### Which of the crystals that contain copper reaches the wanted mean nearest-neighbour distance

This search goes through 10 crystals that contain copper until one reaches a mean nearest-neighbour distance of 2.4215 Å within 0.0200 Å. Calculations use PBEsol in GPAW, one candidate at a time.

The table below lists the known mean atomic mass for every candidate.

\begin{tabular}{lr}
\hline
candidate & mean atomic mass (u) \\
\hline
Cu2Pt2TeS3 (I4/mmm) & 92.63 \\
Al3Cu12Sn (P-6m2) & 60.14 \\
CuAsS2 (P3m1) & 50.65 \\
CuS (zinc blende) & 47.80 \\
NaVCuO4 (Cmcm) & 28.78 \\
Zr3Cu (Cu3Au type) & 84.30 \\
CuSbSe2 (R-3m) & 85.81 \\
CaCuSe2 (P4/mmm) & 65.39 \\
InCuTeO (Pmm2) & 80.49 \\
Cu3Pd (P4/mmm) & 74.26 \\
\hline
\end{tabular}

The choice of candidate follows a trend seen in earlier results for crystals that contain copper: a higher mean atomic mass mostly comes with a larger mean nearest-neighbour distance.

For Zr3Cu, the first candidate, the calculated mean nearest-neighbour distance is 3.0020 Å.

Above the target, so the search turns to a lower mean atomic mass. CuAsS2, at 50.65 u, yields 2.3100 Å.

The last two results, on a straight line, reach the target at a mean atomic mass of about 56.07 u. We take Al3Cu12Sn (60.14 u), the nearest remaining, and get 2.5599 Å.

No untried candidate has a mean atomic mass between 50.65 u and 60.14 u, which is where the results and the search rule place the wanted crystal. The search therefore stops after three runs. Of all results, the one for CuAsS2 came closest, at 2.3100 Å.